# Finding the right biaxial strain in the (100) plane for a target mean nearest-neighbour distance of AlIn2SbP2 (Imm2)

For AlIn2SbP2 (Imm2), which biaxial strain in the (100) plane brings the mean nearest-neighbour distance to 2.5278 Å, give or take 0.0008 Å? We find out by running PET-OMAD-S in UPET. In this set of calculations, runs are possible at -0.75, 0, +0.75 and +1.5 % and nowhere in between.

Starting at 0 %, we obtain 2.5220 Å.

The current value is too low. From physics, stretching a crystal usually moves its atoms apart, so the search moves on to +0.75 %. The result is 2.5277 Å.

With 2.5277 Å at +0.75 %, we have reached the target of 2.5278 Å after two runs.